### Finding the biaxial strain in the (0001) plane that gives TbInCu (P-62m) a chosen density

For TbInCu (P-62m), the question is at which biaxial strain in the (0001) plane the density reaches 9.19 g/cm³, within 0.01 g/cm³. Calculations with PBEsol in the unnamed code answer it one run at a time. Only the following settings can be computed: -2.25, -1.5, -0.75 and 0 %.

The first run, at 0 %, gives 9.14 g/cm³. It is known that stretching a crystal usually lowers its density. Because the result obtained so far is too low, the next run uses −1.5 %, and it yields 9.24 g/cm³. A linear estimate from the last two runs puts the target near −0.75 %. The nearest setting we can use is −0.75 %, and it yields 9.19 g/cm³. The target of 9.19 g/cm³ has now been reached closely enough, and the search finishes after three runs.